Which biaxial strain in the (010) plane gives TiWSi2 (Pmn2_1) a density of 8.52 g/cm³? A deviation of up to 0.02 g/cm³ is accepted. The density is calculated with r2SCAN in VASP 6.6.1. The available settings are -3.6, -2.4, -1.2 and 0 %. No others can be computed.

At 0 %, the result is 8.28 g/cm³. The result is too low, and stretching a crystal usually lowers its density. So -2.4 % is the next setting. It yields 8.48 g/cm³. The last step went the right way, but not far enough. We go further, to -3.6 %, and get 8.57 g/cm³. No available setting works. The results for -3.6 % and -2.4 % straddle the target of 8.52 g/cm³, yet neither is within the tolerance. We report -2.4 %, which gives 8.48 g/cm³. A linear estimate places the target at about -2.9 %.